Which of 10 point defects in crystals that contain silicon has a maximum gap near the Fermi level of 0.485 eV, within 0.060 eV? We compute the maximum gap near the Fermi level one candidate at a time with r2SCAN in GPAW.

Below are the distances to the site's neighbours of the candidates, as found in earlier calculations.

| candidate | crystal structure | defect | mean distance to neighbours (Å) |
|---|---|---|---|
| Si7Sn | P-43m | In-doped, cell of 32 atoms | 2.5635 |
| SiGe | wurtzite | P-doped, cell of 48 atoms | 2.3545 |
| HfSiC2 | R3m | Al-doped, cell of 28 atoms | 2.1108 |
| Si2GeN4 | Imma | S-doped, cell of 28 atoms | 2.2152 |
| Si3Ge3N8 | Pm | Sb-doped, cell of 28 atoms | 2.0182 |
| Si2GeSnO8 | Cmm2 | 12.5% H | 2.0469 |
| SiGe3 | C2/m | 4.17% Al | 2.4505 |
| Si3Ge4Sn | P-43m | Ga-doped, cell of 32 atoms | 2.4219 |
| SiGe5 | C2/m | Ga-doped, cell of 24 atoms | 2.4350 |
| Si5Ge3 | P-43m | 10% In | 2.5100 |

Earlier results for point defects in crystals that contain silicon show that those with a larger distance to the site's neighbours mostly have a smaller maximum gap near the Fermi level, which guides the choice. The search begins with Sb-doped Si3Ge3N8, at 1.683 eV. Since the value is too high, we pick P-doped SiGe with its larger distance to the site's neighbours (2.3545 Å) and obtain 0.530 eV. That is within tolerance. This crystal is the one looked for, and the search ends.